**Finding the biaxial strain in the (001) plane that gives CoCu5Pt (Cm) a target density**

The aim is to find the biaxial strain in the (001) plane at which CoCu5Pt (Cm) has a density of 11.31 g/cm³ (tolerance 0.02 g/cm³). Calculations were run with EAM in LAMMPS. The available settings are limited to -1, 0, +1 and +2 %.

A first calculation at 0 % returns 11.58 g/cm³. The current value is too high, and stretching a crystal usually lowers its density. The search therefore continued with +1 %, which produced 11.44 g/cm³. Drawing a straight line through the last two results puts the target near +1.9 %. At +2 %, the nearest setting available, the value is 11.30 g/cm³. As this is close enough to the target of 11.31 g/cm³, no further runs were needed.

Each run mentioned above appears in the table that follows, listed in the order in which it was carried out.

| strain (%) | density (g/cm³) |
|---|---|
| 0 | 11.58 |
| 1 | 11.44 |
| 2 | 11.30 |